Which strain along [001] under uniaxial stress gives AlGaIn2Sb4 (P-4m2) a volume per atom of 32.25 Å³, within 0.02 Å³? Calculations with r2SCAN in VASP will tell us. Here the choice is fixed in advance: a run is possible at 0, +1, +2 and +3 % and at no other setting.

First we try 0 %, which gives 32.09 Å³.

So far the result is too low. We know that stretching a crystal usually gives it more volume. That points us to +1 %, which comes out at 32.21 Å³.

Right direction, but not far enough yet. Next is +3 %, further along, with 32.43 Å³.

With the target somewhere between +1 % and +3 %, we pick +2 % between them, and the result is 32.32 Å³.

Here the target, 32.25 Å³, is bracketed by +1 % and +2 %, and there is nothing available in between. Neither result is close enough. +1 % comes nearest, at 32.21 Å³. Interpolating linearly, the target would sit at roughly +1.4 %.

Here are all the runs from above, listed in the order they were done.

```
strain (%),volume per atom (Å³)
0,32.09
1,32.21
3,32.43
2,32.32
```